### Finding the pressure at which HfSnO4 (R-3m) reaches a set minimum direct gap

At which pressure does the minimum direct gap of HfSnO4 (R-3m) reach 2.702 eV, within 0.005 eV? We answer this with LDA calculations in FLEUR. All structures used here come from a prior relaxation with PBEsol. We can only run the calculations at 0, 2.5, 5 and 7.5 GPa.

The first run, at 5 GPa, gives 2.732 eV. Too high so far. To learn which way to move, we add a run at 0 GPa, which gives 2.669 eV.

From the last two runs, a linear estimate points to 2.6 GPa. Rounding to the nearest available setting, we run at 2.5 GPa and obtain 2.701 eV. This meets the target of 2.702 eV within the tolerance. The search is complete.